Among 8 crystals that contain aluminium, one with a formation energy of -0.34 eV/atom to within 0.01 eV/atom was sought. Candidates were calculated one at a time with PET-OMat-S in UPET.

From earlier calculations, the mean nearest-neighbour distance is already known for every candidate. These values are collected below.

```
candidate          mean nearest-neighbour distance (Å)
CaLiAlP2 (Pmmm)                                   2.56
Al3Ga3Sb4As2 (Pc)                                 2.59
AlGa2P2N (I-4m2)                                  2.21
AlIn2N3 (Cm)                                      2.02
AlCo (R-3m)                                       2.49
SrMg2Al2 (Cm)                                     2.89
Mn6AlSn (P-6m2)                                   2.55
Al3Ni2Cu3 (P4mm)                                  2.49
```

Among crystals that contain aluminium, a larger mean nearest-neighbour distance has mostly gone with a higher formation energy in earlier results, and the choice of candidates follows this trend.

For SrMg2Al2, the first candidate, the result is -0.09 eV/atom.

As the value is above the target, AlCo is chosen next for its smaller mean nearest-neighbour distance of 2.49 Å, and it gives -0.26 eV/atom.

Next, AlGa2P2N is chosen, since its mean nearest-neighbour distance of 2.21 Å lies nearest to 2.30 Å, where a straight line through the last two results meets the target. It gives -0.34 eV/atom.

Hence this crystal is the one being looked for, and no further candidates need to be examined.